# Finding the biaxial strain in the (001) plane that gives Li3Co4O4F3 (I4/mmm) a chosen in-plane stress

I want to find the biaxial strain in the (001) plane at which Li3Co4O4F3 (I4/mmm) has an in-plane stress of -2.273 GPa, within 0.500 GPa. For this I use PET-OMat-S in UPET 0.3.1. For this question I work with the settings -2, -1, +1 and +2 % only, because those are the ones at which a run can be done.

Starting at +1 %, I find 2.128 GPa.

So far the result is too high, and I know that more stretching needs more tensile stress. That points me to -1 %. It gives -2.520 GPa. That is within the tolerance, so I stop here.